Which of 14 crystals of space group R-3c has a mean nearest-neighbour distance of 2.24 Å, within 0.05 Å? The mean nearest-neighbour distance is calculated with PBEsol in the unnamed plane-wave code for one candidate at a time.

Below, each candidate is listed with its mean atomic mass, which is already known.

```
candidate  mean atomic mass (u)
In2S3                      65.2
K2Br3                      63.6
Mo2O3                      48.0
NiAu2Sn3                  134.8
Pd3C                       82.8
ScTiO3                     28.2
Ca3N2                      29.6
LiBiS3                     62.4
Cu2F3                      36.8
CaCO3                      20.0
CrF3                       27.2
Gd2O3                      72.5
Ag2F3                      54.5
FeBO3                      22.9
```

The choice of candidates rests on earlier results for crystals of space group R-3c: in these, a higher mean atomic mass usually comes with a larger mean nearest-neighbour distance.

1. For LiBiS3, the first candidate, the calculated mean nearest-neighbour distance is 2.43 Å.
2. Too high a result calls for a lower mean atomic mass. The choice falls on Mo2O3, whose mean atomic mass is 48.0 u, and it gives 2.04 Å.
3. A straight line through the last two results suggests a mean atomic mass near 55.4 u. Ag2F3, at 54.5 u, is the nearest remaining candidate and yields 2.27 Å.

With this result the search is complete after three runs, and this crystal is the one sought.